Which of 11 crystals of space group Fm-3m that contain oxygen has a density of 7.2 g/cm³, to within 0.1 g/cm³? Each candidate is calculated in turn with PET-MAD-S 1.6 in UPET. The candidates are listed below with their mean atomic mass, which is already known.

```
candidate,mean atomic mass (u)
Sr2TaAlO6,48
Ca3WO6,40
TaAlGe2O6,45
Ba2MgWO6,58
Sr2CaMoO6,41
Ba2ZnWO6,62
Sr2ZnMoO6,43
BaSrHf2O6,68
K2TaNbO6,45
Ca2ZrTiO6,32
Ba2ZrSnO6,58
```

Among crystals of space group Fm-3m that contain oxygen, a higher mean atomic mass has mostly gone with a higher density in earlier results. The search uses this to pick the next candidate.

1. Starting with Ba2ZnWO6, the result is 7.7 g/cm³.
2. As the result is too high, the search moves to a lower mean atomic mass, choosing Ba2MgWO6 (58 u). This gives 7.2 g/cm³.

That matches the target of 7.2 g/cm³, and the search stops after two runs.